Looking through crystals that contain silver for a set c-axis phonon-limited resistivity at 300 K

Which of 16 crystals that contain silver has a c-axis phonon-limited resistivity at 300 K of 7.8 μΩ cm, within 0.9 μΩ cm? The c-axis phonon-limited resistivity at 300 K is calculated with r2SCAN in the unnamed code, one candidate at a time.

For each candidate, the Drude plasma energy comes from earlier calculations. They are listed below.

| candidate | structure | Drude plasma energy (eV) |
|---|---|---|
| AgPt5 | P4/mmm | 6.084 |
| CuAg2 | I4/mmm | 8.850 |
| Ga2Cu3Ag | P3m1 | 8.281 |
| Ag3Au | I4/mmm | 8.414 |
| In4NiAg | P4/mmm | 6.967 |
| SrAg2Ge2 | I4/mmm | 5.278 |
| AgPd3 | I4/mmm | 4.853 |
| AgPt2 | I4/mmm | 6.024 |
| Cu2Ag | I4/mmm | 8.723 |
| ZrAg | P4/nmm | 4.494 |
| GaAg | WC type | 7.817 |
| Al5Ag | P4/mmm | 9.580 |
| InAg2Au | P-6m2 | 7.227 |
| Ti2Ag | I4/mmm | 3.955 |
| InAg5 | R32 | 7.248 |
| InAg | WC type | 7.572 |

Among crystals that contain silver, a higher Drude plasma energy usually goes with a lower c-axis phonon-limited resistivity at 300 K. The search uses this as a guide.

The first candidate is Ag3Au. Its c-axis phonon-limited resistivity at 300 K comes out at 2.4 μΩ cm. This is below the target. A candidate with a lower Drude plasma energy should help, and InAg2Au has one, at 7.227 eV. Its result is 8.1 μΩ cm. It lies within the tolerance, so this is the crystal that was sought. The search took two runs.